Calculations with LDA in SIESTA are used to locate the share of Cd replaced by Hg at which CdO (rock salt) has a volume per atom of 13.7 Å³, within 0.1 Å³. Calculations are available only at 0, 25, 50, 75 and 100 %.

The search starts at 50 %, where the result is 13.1 Å³.
Since the result is too low and its dependence on the setting is not yet known, a second run follows at 25 %. It yields 12.9 Å³.
Reversing the direction of the last step, the next run at 75 % gives 13.4 Å³.
Since the last step did not go far enough, the setting is advanced to 100 %, which yields 13.7 Å³.
The result is close enough to 13.7 Å³ to lie within the tolerance, so the search stops here.